Which of 9 crystals that contain magnesium has an effective hole mass of 0.753 mₑ, within 0.020 mₑ? The effective hole mass is calculated with PBE+D3(BJ) in SIESTA, one candidate at a time. The minimum direct gap of every candidate is known from previous calculations and is tabulated as follows.

| candidate | structure | minimum direct gap (eV) |
|---|---|---|
| CaMg3H8 | Immm | 3.37 |
| CaMg2Bi2 | P-3m1 | 0.61 |
| MgZn3O4 | P-43m | 1.44 |
| MgGeN2 | R-3m | 2.57 |
| MgZnO2 | P4/mmm | 2.82 |
| MgZn2CdS4 | P3m1 | 1.82 |
| Mg2SiH2O5 | Imm2 | 4.62 |
| MgZn3Se2S2 | P3m1 | 1.90 |
| MgZn3Te4 | Pmm2 | 1.52 |

For crystals that contain magnesium, previous results indicate that the effective hole mass is mostly larger where the minimum direct gap is larger. Candidates are chosen accordingly.

The first candidate is MgGeN2, whose effective hole mass comes out as 0.697 mₑ. Since the result is too low, MgZnO2 is chosen next for its larger minimum direct gap of 2.82 eV. The result is 0.752 mₑ. This crystal fulfils the requirement. No further candidates are examined.